**Finding the biaxial strain in the (001) plane that gives Ta3VO10 (Amm2) a chosen density**

Using r2SCAN in the unnamed plane-wave code, we look for the biaxial strain in the (001) plane that brings the density of Ta3VO10 (Amm2) to 5.439 g/cm³, within 0.010 g/cm³. Only the settings -1.6, -0.8, 0, +0.8 and +1.6 % are available for runs.

At -0.8 %, the first value obtained is 5.564 g/cm³. As stretching a crystal usually lowers its density, and the result so far is too high, 0 % is tried next. It yields 5.503 g/cm³. A linear estimate from the last two runs gives about +0.84 %. The nearest setting we can use is +0.8 %, and it yields 5.445 g/cm³. That is within the tolerance, and the search is complete.

For reference, all runs are set out here in chronological order.

```json
[
  {"strain (%)": -0.8, "density (g/cm³)": 5.564},
  {"strain (%)": 0, "density (g/cm³)": 5.503},
  {"strain (%)": 0.8, "density (g/cm³)": 5.445}
]
```